Out of 14 crystals of space group I4/m, I wanted one whose formation energy came to −2.5143 eV/atom within 0.0800 eV/atom. I ran PBEsol calculations in Quantum ESPRESSO, one candidate after another.

The table below lists the mean nearest-neighbour distance of each candidate, taken from earlier calculations.

\begin{tabular}{lr}
\hline
candidate & mean nearest-neighbour distance (Å) \\
\hline
ZrTi4N5 & 2.08 \\
HfPbO3 & 2.01 \\
Sc4GaN5 & 2.20 \\
La2AlRuO6 & 2.01 \\
Ca2TiPbO6 & 2.06 \\
Sr2HfSnO6 & 2.16 \\
Sc4AlN5 & 2.15 \\
Sr2CdTeS6 & 2.62 \\
Tl2Te5 & 2.93 \\
Na4IrO4 & 2.08 \\
ZrHf4N5 & 2.24 \\
Sc4InN5 & 2.19 \\
Sr2HfTaO6 & 2.14 \\
Mg2ZrSnO6 & 2.08 \\
\hline
\end{tabular}

Among crystals of space group I4/m, earlier results showed mean nearest-neighbour distance and formation energy mostly rising together: a larger mean nearest-neighbour distance usually meant a higher formation energy. This guided the choice.

1. The first candidate was Sc4InN5, and its formation energy came out as −1.6287 eV/atom.
2. The result was above the target, so the next candidate needed a smaller mean nearest-neighbour distance. I chose HfPbO3 (2.01 Å), which gave −2.5500 eV/atom.

With this crystal inside the tolerance, the search was complete after two runs.